# Screening crystals that contain antimony by formation energy

Our aim is a crystal with a formation energy of −0.993 eV/atom, within 0.030 eV/atom, among 9 crystals that contain antimony. We calculate candidates one after the other with PBEsol in SIESTA.

Each candidate comes with a known mean atomic mass, listed below.

```
candidate          mean atomic mass (u)
LaScSb (I4/mmm)                     102
K2Ni3SbO8 (R-3m)                     36
Li3Sb (P6_3/mmc)                     36
GaIn2Sb3 (Pm)                       111
TaNbSb2 (Imm2)                      129
Ni3Ag2SbO8 (R-3m)                    46
GaSbTe2Se (C2)                      105
AuSn8Sb (C222)                      127
AlIn5SbAs4P (Pm)                     88
```

Among crystals that contain antimony, a higher mean atomic mass mostly goes with a higher formation energy, according to earlier results. The search uses this to pick candidates. For GaIn2Sb3, the first candidate, we get −0.077 eV/atom. The last value lies above the target, so the next candidate needs a lower mean atomic mass. We choose K2Ni3SbO8 (36 u), which gives −1.013 eV/atom. The result identifies this crystal as the one sought, which completes the search.